**Pressure required for a given lattice parameter a in InB5N6 (P-62m)**

At what pressure does the lattice parameter a of InB5N6 (P-62m) come to 4.649 Å, within 0.002 Å? Calculations with rev-vdW-DF2 in VASP 6.6.1 answer this. Results are available solely for 0, 2, 4 and 6 GPa.

Run one, at 2 GPa, gives 4.646 Å. It is known that pressure usually shortens the lattice parameters. As the value obtained so far is too low, 0 GPa is chosen next and yields 4.655 Å. The target of 4.649 Å falls between the results of the neighbouring settings 0 GPa and 2 GPa, and the search ends without a setting that meets it. Linear interpolation suggests about 1.3 GPa. Of the two, 2 GPa is closer, with 4.646 Å.